**Search over strain along [100] under uniaxial stress for a target uniaxial stress in Ni3PtSi4 (Pmc2_1)**

This entry records the search for the strain along [100] under uniaxial stress at which the uniaxial stress of Ni3PtSi4 (Pmc2_1) reaches 1.86 GPa, within 0.20 GPa. Each run is a PBE calculation performed in VASP 6.6.1. Calculations are available only at the following settings: -2, -1, +1 and +2 %.

The initial setting is +1 %, and the corresponding result is 1.09 GPa.
So far the result is too low. It is known that more stretching needs more tensile stress. The search therefore moves to +2 %, which yields 1.94 GPa.
With this result inside the tolerance, the search is complete after two runs.